### Identification of a crystal with a target density among crystals of space group P6_3/mmc

Which of the 8 crystals of space group P6_3/mmc has a density of 7.912 g/cm³? A result within 0.600 g/cm³ is accepted, and the density is obtained for each candidate separately from BLYP+D4 calculations in VASP 6.6.1. Values of mean atomic mass, already available for all candidates, are listed here.

| candidate | mean atomic mass (u) |
|---|---|
| Co | 59 |
| MoTe2 | 117 |
| Re | 186 |
| Ge | 73 |
| MoSe2 | 85 |
| Re2C | 128 |
| BN | 12 |
| C | 12 |

For crystals of space group P6_3/mmc, earlier results indicate that the density is mostly higher where the mean atomic mass is higher. This trend is used in choosing the next candidate.

The first candidate chosen is MoSe2. Its density is calculated as 6.882 g/cm³.

A value below the target calls for a crystal with a higher mean atomic mass. The choice falls on MoTe2 (117 u), which yields 7.689 g/cm³.

This crystal is therefore the one sought, and the search is ended.